Using PET-MAD-S 1.6+D3(BJ) in UPET 0.3.1, runs on AlGaIn2N4 (P3m1) are made at several values of strain along [0001] under uniaxial stress until the volume per atom comes to 12.971 Å³, within 0.020 Å³. No settings other than -2.4, -1.2, 0, +1.2 and +2.4 % could be computed in this series.

The series began at 0 %, with a result of 13.046 Å³.

Since the value so far is too high and stretching a crystal usually gives it more volume, the search continued with -1.2 %. This run gave 12.974 Å³.

The result agrees with the target of 12.971 Å³ within the tolerance, so no further runs are needed. The search took two runs.